Target: an electron affinity of 1.361 eV (within 0.010 eV) for NaLiCl2 (P4/mmm). The thickness of a film with (110) faces is varied and each setting is calculated with PBE in VASP. Structures used here come from an earlier relaxation with PBEsol. The entries for this crystal cover 5.4, 8.1, 10.7 and 13.4 Å and no other settings.

The first run, at 13.4 Å, gives 1.325 eV. A value below the target at the end of the range leaves only one direction open. The run with 8.1 Å comes next and gives 1.392 eV.

Between 8.1 Å and 13.4 Å lies the target. At 10.7 Å, the result is 1.363 eV. With this run the target of 1.361 eV is reached within the tolerance, after three runs in all.